Adjusting the density of Pt4PbBi2Sb (Pmm2) by biaxial strain in the (001) plane

Using PBE in VASP 6.6.1, we look for the biaxial strain in the (001) plane at which Pt4PbBi2Sb (Pmm2) reaches a density of 13.79 g/cm³, allowing a deviation of 0.02 g/cm³. Runs exist for -1.5, 0, +1.5 and +3 % and for no other settings, so the question has to be answered on this grid.

The search begins at -1.5 %, where the value is 13.95 g/cm³. As stretching a crystal usually lowers its density, and the present value is too high, the search moves towards 0 %. With this setting we obtain 13.78 g/cm³. The result therefore meets the target of 13.79 g/cm³ within the tolerance, and we end the search.